Among 13 crystals of four elements, we look for a crystal whose effective hole mass equals 2.198 mₑ within 0.090 mₑ. Each candidate is calculated in turn with AM05 in SIESTA.

Earlier calculations report the band gap of all candidates, and the table below summarises these values.

| candidate | band gap (eV) |
|---|---|
| Mg3ZnTe3Se (R3m) | 1.945 |
| Zn4SiGeO8 (P3m1) | 1.953 |
| Li2TaSbO6 (R-3) | 2.672 |
| Mg3ZnSi2O8 (R-3m) | 3.606 |
| MgCd2HgSe4 (Cm) | 0.697 |
| Ga8SbAsP6 (Cm) | 0.593 |
| NaLiTa2O6 (R3) | 3.256 |
| Sc2AlGaN4 (I-4) | 2.744 |
| LaY2ScO6 (R3) | 4.304 |
| MgCd3Te2Se2 (P3m1) | 0.611 |
| HfSi2GeO8 (Cmm2) | 2.262 |
| ZrTiPb2O6 (P4/mmm) | 1.670 |
| Al6GaAs6N (Cm) | 0.610 |

We rely on earlier results for crystals of four elements, in which a larger band gap mostly accompanies a larger effective hole mass, to select among the candidates.

The first candidate, MgCd2HgSe4, gives 0.201 mₑ. This is too low, so we turn to a crystal with a larger band gap: NaLiTa2O6, with 3.256 eV, gives 2.490 mₑ. The last two results place the target at a band gap of about 2.930 eV on a straight line. Nearest among the remaining crystals is Sc2AlGaN4 (2.744 eV), which gave 2.696 mₑ. Contrary to the rule of thumb, Sc2AlGaN4 lands further from the target, which shows that band gap is not all that counts. The search goes on. Being above the target, this points to a crystal with a smaller band gap, and Zn4SiGeO8, at 1.953 eV, yields 1.345 mₑ. The straight line through the last two results meets the target at a band gap of about 2.452 eV, so HfSi2GeO8, with 2.262 eV, comes next. It gives 1.741 mₑ. A linear estimate from the last two points suggests a band gap near 2.619 eV. The closest remaining candidate is Li2TaSbO6, at 2.672 eV, giving 2.211 mₑ. This crystal is the one sought, and the search ends.